## Screening crystals of space group R3m for a target mean nearest-neighbour distance

The question is which of 13 crystals of space group R3m reaches a mean nearest-neighbour distance of 2.139 Å, with a tolerance of 0.040 Å. Candidates are calculated individually with PET-OMat-S in UPET.

The mean atomic mass is already known for every candidate and is listed below.

```json
[
  {"candidate": "MgGaInO4", "mean atomic mass (u)": 38.98},
  {"candidate": "Li3Hf2Ir3B", "mean atomic mass (u)": 107.25},
  {"candidate": "Co3Ni3Pt", "mean atomic mass (u)": 78.28},
  {"candidate": "TaSi4C5", "mean atomic mass (u)": 35.33},
  {"candidate": "MgHgS2", "mean atomic mass (u)": 72.25},
  {"candidate": "In4Sb3As", "mean atomic mass (u)": 112.44},
  {"candidate": "InBSbAs", "mean atomic mass (u)": 80.58},
  {"candidate": "Hg3PbTe2Se2", "mean atomic mass (u)": 152.76},
  {"candidate": "Zr2CN", "mean atomic mass (u)": 52.12},
  {"candidate": "SnPb4TeS4", "mean atomic mass (u)": 120.33},
  {"candidate": "MgCd4Se5", "mean atomic mass (u)": 86.88},
  {"candidate": "LiZrS2", "mean atomic mass (u)": 40.57},
  {"candidate": "Y2ScAlN4", "mean atomic mass (u)": 38.22}
]
```

In earlier results for crystals of space group R3m, the mean atomic mass and the mean nearest-neighbour distance mostly rise together: a higher mean atomic mass comes with a larger mean nearest-neighbour distance. This is used to select candidates. InBSbAs is calculated first and gives 2.335 Å. The result is too high, so the next candidate has a lower mean atomic mass: Zr2CN, at 52.12 u. It gives 2.166 Å. Zr2CN meets the target with 2.166 Å, after two runs in total.